Among 11 crystals of space group P-3m1, the search looks for a volume per atom of 15.7 Å³, within 0.5 Å³. Each candidate receives its own calculation with PBE in VASP.

The following table lists the mean atomic mass of each candidate, which is already known.

```
candidate  mean atomic mass (u)
CdS2O2                       42
Si2Bi2Te                    120
GaAs2                        73
In3PN2                       67
Ge2Sb2Te                    103
ZrH                          46
SiC4                         15
Ga4SnS3                      62
Zn2GeN3                      41
BaSr2O2                      69
In2S                         87
```

Among crystals of space group P-3m1, a higher mean atomic mass mostly goes with a larger volume per atom, according to earlier results. The search uses this to choose candidates.

The first candidate is Zn2GeN3. Its volume per atom is 10.0 Å³. The value is too low, so In3PN2, with a higher mean atomic mass of 67 u, comes next and gives 15.8 Å³. This matches the target of 15.7 Å³, and the search ends after two runs.